An effective electron mass of 1.90 mₑ, to within 0.03 mₑ, is the aim of a search among 10 crystals that contain hafnium. Candidates are calculated one at a time with WC in SIESTA. Values of the minimum direct gap, obtained in earlier calculations, are given for each candidate in the following table.

```
candidate                  minimum direct gap (eV)
Hf2SiGeO8 (I-4)                              4.434
HfSiC2 (P3m1)                                1.300
KLaHf2O6 (Amm2)                              3.600
SrHfO3 (cubic perovskite)                    3.950
HfTi2SnO8 (Imm2)                             1.639
HfZn2SiO6 (R3)                               3.505
HfO2 (Pca2_1)                                4.499
Zr3Hf3N8 (R-3m)                              0.797
Hf3GeO8 (Immm)                               1.969
Zr3HfO8 (C222)                               3.898
```

Earlier results for crystals that contain hafnium indicate that a larger minimum direct gap mostly comes with a larger effective electron mass, and the candidates are chosen with this in mind.

For HfSiC2, taken first, the effective electron mass is found to be 0.34 mₑ.

As the value is too low, Hf2SiGeO8 is calculated next, its minimum direct gap being larger at 4.434 eV. The result is 1.13 mₑ.

This is too low, so a crystal with a larger minimum direct gap is taken next: HfO2, with 4.499 eV. It gives 1.91 mₑ.

The target is met by this crystal, so no further candidates are examined.